# A screen of crystals that contain titanium by density of states near the Fermi level

The search covers 11 crystals that contain titanium, looking for a density of states near the Fermi level of 1.065 states/eV per atom with a tolerance of 0.030 states/eV per atom. Each candidate is calculated separately with PBEsol in VASP.

Earlier calculations provide the volume per atom of all candidates, as summarized below.

```
candidate,structure,volume per atom (Å³)
LaYTi2O6,I-42m,11.55
TiAlCu,Imma,14.23
HfTi2CN2,P-3m1,10.27
Hf2TiCN2,Imm2,11.01
YTi2N,P6_3/mmc,15.98
TiCoBi2O6,Fm-3m,11.24
Ti3CoSi4,Pm,13.68
TiIrO3,R3c,10.55
TiAl2Co,R3m,14.49
TiTaAlRu,P4mm,15.63
TiNbO4,P-4m2,10.05
```

Within crystals that contain titanium, those with a larger volume per atom have mostly shown a higher density of states near the Fermi level in earlier results, and the selection follows this rule.

1. The first candidate is TiIrO3, with a density of states near the Fermi level of 0.751 states/eV per atom.
2. Since the result falls short of the target, the next choice is Ti3CoSi4, whose volume per atom of 13.68 Å³ is larger. It yields 0.581 states/eV per atom.
3. With Ti3CoSi4, the result moved the wrong way, a sign that the volume per atom does not determine everything. The search proceeds nonetheless. A value that is too low calls for a larger volume per atom, so YTi2N, whose volume per atom is 15.98 Å³, is calculated next, giving 1.074 states/eV per atom.

This crystal is the one sought, which ends the search after three runs.